Here's the question. We have 10 films with (010) faces. Which one has an ionisation energy of 7.573 eV, within 0.200 eV? We calculate the ionisation energy with PBE in CP2K 2026.2, one candidate at a time.

First, the band gap of each candidate. These come from earlier calculations.

```
candidate	crystal structure	film	band gap (eV)
BaSrSn2S4(010)	–	12 Å, Sr at the surface	1.74
ZrGeO4(010)	Cmmm	10.1 Å	0.54
NaLiCl2O8(010)	Amm2	10.2 Å	5.29
Li2ZrO3(010)	C2/c	4.5 Å	1.79
Al2GaSbAs2(010)	Cm	4.2 Å	1.73
Li2CuO2(010)	Immm	5.6 Å	1.36
AlAgTeSe(010)	Cc	4.4 Å	2.64
SrSiN2(010)	P2_1/c	10.9 Å	2.05
ZrHf2TiO8(010)	Cmm2	6.8 Å	3.36
Ba2PdO3(010)	Immm	4.1 Å	0.71
```

Earlier results for films with (010) faces show a pattern. Those with a larger band gap mostly have a higher ionisation energy. We use that to pick the next candidate.

1. For Al2GaSbAs2(010), the ionisation energy is 5.422 eV. That's our starting point.
2. Below target. Next is ZrHf2TiO8(010), whose band gap is larger, at 3.36 eV. We get 7.368 eV.
3. That's below the target. We go for a larger band gap: NaLiCl2O8(010), with 5.29 eV. Result: 7.618 eV.

Good. This is the crystal we wanted.